## Selecting one of the crystals that contain zinc by its elastic constant C44

One at a time, candidates from 11 crystals that contain zinc are calculated with SevenNet-0 in SevenNet 0.13.0, until one shows an elastic constant C44 of 36.3 GPa within 2.0 GPa.

The table below lists the formation energy of every candidate, taken from earlier calculations.

```
candidate	structure	formation energy (eV/atom)
Zn3Te2Se	P3m1	-0.550
ZnCrInFe	P4mm	0.213
MgHfZnSnO6	R3	-2.390
Zn2SnF6	P-62m	-2.184
Zn3HgO4	P3m1	-1.115
TaZnO3	cubic perovskite	-1.933
Zn3Cu2O5	R3m	-1.036
MgZnCu2O4	P3m1	-1.248
Zn4SiGeO8	P3m1	-1.710
Mg2ZnCuO4	P-6m2	-1.805
ZnPbTe2	R-3m	-0.318
```

Earlier results for crystals that contain zinc show that those with a higher formation energy mostly have a lower elastic constant C44. This guides the choice of the next candidate.

The calculation for ZnPbTe2, the first candidate, gives 12.6 GPa. That is too low, so a crystal with a lower formation energy comes next: MgZnCu2O4, whose formation energy is −1.248 eV/atom. It gives 20.4 GPa. Since the value is too low, the search turns to a lower formation energy, choosing Mg2ZnCuO4 (−1.805 eV/atom). It gives 70.4 GPa. A linear estimate places the target at a formation energy of about −1.425 eV/atom. The nearest candidate still available is Zn4SiGeO8, with −1.710 eV/atom, and its result is 36.2 GPa. That matches the target of 36.3 GPa, and the search stops with this crystal.